### Screening lithium-doped crystals for a target substitution energy

This section searches 12 lithium-doped crystals for one with a substitution energy of −1.423 eV, within 0.300 eV, calculating one candidate at a time with PET-OMat-S+D3(BJ) in UPET. The table below lists the distance to the site's neighbours of each candidate, taken from earlier calculations.

```
candidate      crystal structure                                                               defect  mean distance to neighbours (Å)
MgZnO2                    P4/mmm  Li-doped, −1.5% biaxial strain in the (001) plane, cell of 32 atoms                            2.121
Si3GeC4                    P-43m                                           Li-doped, cell of 32 atoms                            2.071
C                        diamond                                           Li-doped, cell of 54 atoms                            1.832
NaLaO2                      R-3m                                           Li-doped, cell of 28 atoms                            2.525
SiC                  zinc blende                                           Li-doped, cell of 54 atoms                            2.055
Mg3Te2Se                    Imm2                                           Li-doped, cell of 30 atoms                            2.639
MgZn3O4                     P3m1   Li-doped, −2% biaxial strain in the (0001) plane, cell of 32 atoms                            1.942
MgH2O2                         –                                    Li-doped, sheet, cell of 35 atoms                            2.152
Na2AlInSi4O12                 C2                                           Li-doped, cell of 40 atoms                            2.331
AlN                     wurtzite                                           Li-doped, cell of 72 atoms                            2.014
Zn3In2S6                    P3m1                                           Li-doped, cell of 33 atoms                            2.363
NaBr                   rock salt                                           Li-doped, cell of 32 atoms                            2.833
```

Among lithium-doped crystals, a larger distance to the site's neighbours has mostly gone with a lower substitution energy in earlier results, and the search uses this as a guide. First comes Li-doped Na2AlInSi4O12, whose substitution energy comes out as −0.068 eV. The next candidate, Li-doped Zn3In2S6, has a larger distance to the site's neighbours (2.363 Å), as the last result was too high. It gives −1.214 eV. The target of −1.423 eV is met within the tolerance by this crystal, and no further candidates are needed.